# Finding a crystal with a given maximum zone-centre phonon frequency without LO shift among crystals of space group R-3m

We have 8 crystals of space group R-3m. We want one with a maximum zone-centre phonon frequency without LO shift of 413.4 cm⁻¹, give or take 6.0 cm⁻¹. Each candidate is calculated separately with PBE+D3(BJ) in CP2K 2026.2. First, the known values. Earlier calculations give each candidate's bulk modulus, as listed here.

| candidate | bulk modulus (GPa) |
|---|---|
| LiAsO2 | 101.8 |
| Sb2S3 | 44.0 |
| CsBiO2 | 69.0 |
| AgAsS2 | 82.5 |
| KBiO2 | 71.3 |
| Sb2Te3 | 41.0 |
| LiSbO2 | 78.6 |
| RbBiO2 | 70.1 |

For crystals of space group R-3m, a higher bulk modulus mostly goes with a higher maximum zone-centre phonon frequency without LO shift. That is what earlier results show. So it guides which candidate we pick. We start with KBiO2. The result is 395.0 cm⁻¹. The value is below the target. Next comes a crystal with a higher bulk modulus: LiSbO2, at 78.6 GPa. Its result is 417.0 cm⁻¹. That result falls inside the tolerance. The search ends here with this crystal, after two runs.